The question is which isotropic strain brings the volume per atom of ZnS (zinc blende) to 17.64 Å³, within 0.05 Å³. Calculations with LDA in the unnamed plane-wave code answer it. The set of possible settings is limited to -3, -2.5, -2, -1.5, -1, -0.5, 0, +0.5, +1, +1.5 and +3 %.

At 0 %, the first result is 18.58 Å³. The value so far is too high. It is known that a stretched lattice has more volume per atom. This points to −0.5 %. The run there gave 18.30 Å³. A straight line through the last two runs reaches the target near −1.68 %. The nearest available setting is −1.5 %. It gives 17.75 Å³. The last step went the right way, but not far enough. The next run goes further, to −2.5 %. It gives 17.22 Å³. One result is above the target, the other below: at −2.5 % and −1.5 %. The next run, at −2 %, lies between them. It yields 17.48 Å³. The search finds no suitable setting. −2 % and −1.5 % are adjacent, and 17.64 Å³ lies between their results. Both miss the tolerance. The best of the two is −1.5 %, at 17.75 Å³. A linear estimate places the target at about −1.70 %.